We want the biaxial strain in the (001) plane that brings the volume per atom of Si (diamond) to 20.022 Å³, with a tolerance of 0.050 Å³. To find it, we run calculations with LAK in VASP at several settings. Keep in mind that results can be obtained for -3.6, -2.4, -1.2 and 0 % only, so those are the settings we can check.

The first run, at 0 %, gives 20.362 Å³.

The current value is too high, and stretching a crystal usually gives it more volume. Both together point to −2.4 % as the next setting. Running it gives 19.711 Å³.

A linear estimate from the last two runs puts the target at roughly −1.3 %. The nearest setting we can use is −1.2 %, which gives 20.036 Å³.

We are within the tolerance now, and the search stops.